The goal: among 11 crystals of space group P3m1, find a volume per atom of 15.20 Å³. Within 0.80 Å³ is fine. The volume per atom comes from PBE, run in the unnamed code, candidate by candidate. What we know going in is the mean atomic mass of every candidate:

```json
[
  {"candidate": "ScInTeSe", "mean atomic mass (u)": 91.59},
  {"candidate": "Mg3CdTe4", "mean atomic mass (u)": 86.97},
  {"candidate": "AlB5As6", "mean atomic mass (u)": 44.21},
  {"candidate": "Cd3TeSe2", "mean atomic mass (u)": 103.80},
  {"candidate": "Al4BSbP2", "mean atomic mass (u)": 37.81},
  {"candidate": "Zn6O", "mean atomic mass (u)": 58.33},
  {"candidate": "Si4BN3", "mean atomic mass (u)": 20.65},
  {"candidate": "Si5GeC6", "mean atomic mass (u)": 23.76},
  {"candidate": "In4Sb3As", "mean atomic mass (u)": 112.44},
  {"candidate": "AlTlS3", "mean atomic mass (u)": 65.51},
  {"candidate": "Zn2CdSe3", "mean atomic mass (u)": 80.01}
]
```

Earlier results for crystals of space group P3m1 show a pattern. Those with a higher mean atomic mass mostly have a larger volume per atom. We use that to pick the next candidate.

The first run is Cd3TeSe2, and it gives 31.83 Å³. Too high. So next we want a lower mean atomic mass. That's AlB5As6, at 44.21 u. It gives 15.31 Å³. Good. This is the crystal we wanted.